The density of Co3PdPt2O6 (C2/m) is to be brought to 10.93 g/cm³, within 0.04 g/cm³, by choosing the pressure. Each run is a PET-OMat-S calculation in UPET. Only 0, 4, 8 and 16 GPa may be used as settings for the runs.

We start at 0 GPa and obtain 10.15 g/cm³. At present the value is too low. It is known that pressure raises the density, so the search moves to 8 GPa. This gives 10.57 g/cm³. A straight line through the last two runs reaches the target at about 14.9 GPa. The nearest available setting is 16 GPa, which gives 10.93 g/cm³. This is within the tolerance of the target, so the search ends here.